**Screening crystals of two elements for a target density**

Target: a density of 11.6 g/cm³ within 0.3 g/cm³, among 12 crystals of two elements. Each candidate is calculated in turn with PBEsol+D3 in GPAW 26.7.0.

Mean atomic mass, already known, for each candidate:

\begin{tabular}{lrr}
\hline
candidate & structure & mean atomic mass (u) \\
\hline
In3Sb & Cu3Au type & 117 \\
PtMo3 & Cu3Au type & 121 \\
Ni3Si & Cu3Au type & 51 \\
VSe2 & CdI2 type & 70 \\
NiPt3 & Cu3Au type & 161 \\
TiAl & WC type & 37 \\
WSi2 & I4/mmm & 80 \\
AlAu & CsCl type & 112 \\
AlNi3 & Fm-3m & 51 \\
HfS2 & CdI2 type & 81 \\
MoS2 & P-3m1 & 53 \\
HfN & rock salt & 96 \\
\hline
\end{tabular}

The search is guided by earlier results for crystals of two elements: where the mean atomic mass is higher, the density is mostly higher as well.

Starting with AlNi3: density 7.8 g/cm³. Since the result falls short, the next pick has a higher mean atomic mass: HfS2 at 81 u, yielding 6.4 g/cm³. For HfS2 the value went the wrong way, so mean atomic mass is not the only factor. Continuing. Since the target is undershot, the next candidate is PtMo3, whose mean atomic mass is higher at 121 u, and it returns 13.6 g/cm³. A straight line through the last two results puts the target at a mean atomic mass of about 110 u. Nearest among those left is AlAu (112 u), giving 11.8 g/cm³. This crystal is the one looked for, and the search ends here.